## Finding the pressure that gives SrTi2SnO6 (P4/mmm) a specified lattice parameter c

At which pressure does the lattice parameter c of SrTi2SnO6 (P4/mmm) come to 7.91 Å, within 0.01 Å? Calculations with PBE, carried out in CP2K 2026.2, are used to answer this. Only the settings 0, 2, 4 and 8 GPa are available for the runs.

The first run, at 8 GPa, gives 7.80 Å. The current value is too low. It is known that pressure usually shortens the lattice parameters, so the search continues with 4 GPa, which yields 7.85 Å.

A straight line through the last two runs reaches the target at about -0.8 GPa. The nearest available setting is 0 GPa, which gives 7.91 Å. With 7.91 Å at 0 GPa, the target of 7.91 Å is met. In total, three runs were needed.

For reference, all runs are collected in the following table in the sequence in which they were made.

```
pressure (GPa)  c (Å)
8                7.80
4                7.85
0                7.91
```